At which biaxial strain in the (10-10) plane does the mean nearest-neighbour distance of Mg2SiSnO6 (R3) reach 1.896 Å, within 0.001 Å? We answer this with MACE-MPA-0+D3(BJ) calculations in MACE. Only the settings 0, +0.75, +1.5 and +2.25 % are available, so the search is limited to these values.

Run one is at 0 %. It gives 1.890 Å.

Because stretching a crystal usually moves its atoms apart and the current value is too low, the next setting to try is +1.5 %. This yields 1.896 Å. This is within the tolerance, so the search ends here.